**Finding a target lattice parameter b in crystals of space group P2/m**

This search covers 10 crystals of space group P2/m. The target is a lattice parameter b of 3.65 Å, within 0.03 Å, and each candidate gets its own vdW-DF-cx run in SIESTA. The mean atomic mass of each candidate is already known:

| candidate | mean atomic mass (u) |
|---|---|
| Hf5TiN6 | 85.4 |
| Ti2TaNbN4 | 53.2 |
| Ta2VMn | 116.9 |
| NbPtSe4 | 100.6 |
| VPtSe4 | 93.7 |
| Cd8SeS7 | 75.2 |
| TiPtSe4 | 93.1 |
| ZrTiSn2Te8 | 116.4 |
| PtWSe4 | 115.8 |
| PtReS4 | 84.9 |

Earlier results show a trend for crystals of space group P2/m. A higher mean atomic mass usually comes with a larger lattice parameter b. We choose candidates with this in mind. We start with VPtSe4, which gives 3.59 Å. That falls short. A higher mean atomic mass should help, so we take NbPtSe4 with 100.6 u. It yields 3.64 Å. This crystal is the one we were looking for.